The question is at which pressure the Poisson's ratio of SnTe (rock salt) reaches 0.2655, within 0.0020. Calculations with PBEsol in VASP 6.6.1 answer it. Only the settings 0, 1.5, 3 and 6 GPa are available for runs.

A first calculation at 0 GPa yields 0.2372. The opening run used the extreme setting at one end. Its value lay below the target. The remaining candidates all lie on one side of it. Of these, 1.5 GPa comes next. It yields 0.2528. Drawing a straight line through the last two results gives about 2.7 GPa. The closest setting available is 3 GPa. It yields 0.2655. This value counts as a match for the target of 0.2655. The search ends here.